Among 13 crystals that contain sulfur, one with a band gap of 0.298 eV is wanted, to within 0.060 eV. The band gap is obtained for each candidate in turn with PBE+D3, using GPAW 26.7.0. Each structure had first been relaxed with r2SCAN.

Known values of mean atomic mass for the candidates are as follows.

| candidate | structure | mean atomic mass (u) |
|---|---|---|
| AlGaS3 | C2/m | 39 |
| BiSI | Pnma | 123 |
| Na3SbSeS3 | R3m | 46 |
| KBiS2 | R-3m | 78 |
| SnS2 | Fd-3m | 61 |
| Zn2Cd2TeSe2S | P2 | 84 |
| Cd5PbS6 | Cm | 80 |
| Zn3CdTeSe2S | Cm | 78 |
| HgS | wurtzite | 116 |
| Cd4TeSe2S | P-42m | 96 |
| ZnCd5S6 | Cm | 68 |
| CdHgS2 | Pmc2_1 | 94 |
| ZnCd3TeSe2S | Cm | 90 |

The choice is guided by earlier results for crystals that contain sulfur: within that group, those with a higher mean atomic mass mostly show a smaller band gap.

The first candidate is AlGaS3, with a band gap of 1.593 eV. Too high, so the search moves to a higher mean atomic mass. CdHgS2, at 94 u, yields 0.331 eV. This is the crystal sought, as its value is close enough to 0.298 eV.